Goal: find the biaxial strain in the (001) plane at which the minimum direct gap of AlGaAsP (Pmm2) reaches 1.413 eV, within 0.006 eV. Calculated with LDA in SIESTA. Settings are limited to -3, -2, -1 and 0 %. Other values cannot be run.

Started at -3 %. Result: 1.530 eV.
The first run used the setting at one end of the range. Its value was too high. Only settings on one side are left, so -2 % is next. It gives 1.497 eV.
By a straight line through the last two points, the target lies at about +0.5 %. The run at 0 %, the closest setting available, gives 1.415 eV.
This meets the target of 1.413 eV. Done after three runs.